# Memo: formation energy requirement and candidate selection among crystals that contain lithium

Using VASP with PBEsol, 17 crystals that contain lithium are screened one at a time for a formation energy of -2.2644 eV/atom, within 0.0900 eV/atom. The table below lists the mean nearest-neighbour distance of each candidate, taken from earlier calculations.

```
candidate              mean nearest-neighbour distance (Å)
LiInSe (P4/mmm)                                     2.6384
LiZn2Rh (Heusler)                                   2.5718
LiGaTeS (R3m)                                       2.3549
Li2AlCoO4 (C2/m)                                    1.9401
Li5LaSi4 (P4/m)                                     2.5947
Li6IBrCl4 (Cmmm)                                    2.5007
Li5MgP (P4/mmm)                                     2.6254
LiGaPd2 (Heusler)                                   2.5844
Cs2LiSbI6 (Fm-3m)                                   3.1707
Li2CuAs (P6_3/mmc)                                  2.4931
Li2La (cubic Laves)                                 3.1652
Li5In4 (P-3m1)                                      2.8560
LiAg7 (Fm-3m)                                       2.8499
LiMgAs (half-Heusler)                               2.6644
LiNb2AgO6 (R32)                                     2.0217
LiLu4InS8 (F-43m)                                   2.5109
Li2TlSe2 (I4/mmm)                                   2.7267
```

For crystals that contain lithium, earlier results link a larger mean nearest-neighbour distance to a higher formation energy in most cases. The choice of candidates follows that trend.

A first calculation for LiMgAs returns -0.7389 eV/atom. With the result too high, the search moves to LiNb2AgO6, whose mean nearest-neighbour distance is 2.0217 Å, a smaller value. It yields -2.2740 eV/atom. That matches the target of -2.2644 eV/atom, and the search ends after two runs.